Searching crystals of four elements for a chosen volume per atom

Here the goal is a volume per atom of 28.0 Å³, to within 0.8 Å³, and the candidates are 8 crystals of four elements. Using PET-OMat-S+D3(BJ) in UPET 0.3.1, we calculate them one at a time.

The table below gives the mean atomic mass, which is known for all candidates:

```
candidate	structure	mean atomic mass (u)
BiSb3Te3Se3	Cm	119
BaMg2AsP	P4mm	58
VReMo2S8	Imm2	57
YGa2InN4	I-4	50
AlB5AsN5	Cm	19
Al3In2B3N8	Pm	28
ScAl2Ga2N5	Cm	31
K5SrCaP3	I-4m2	42
```

The choice is guided by a pattern seen earlier in crystals of four elements. Those whose mean atomic mass is higher mostly have a larger volume per atom. The search begins with VReMo2S8, giving 17.2 Å³. That falls short of the target, which points to a higher mean atomic mass. The choice is BiSb3Te3Se3, with a mean atomic mass of 119 u, and it comes out at 29.5 Å³. That is too high, so the next pick has a lower mean atomic mass: BaMg2AsP, at 58 u. It gives 28.4 Å³. This crystal fits the target of 28.0 Å³, and the search ends here.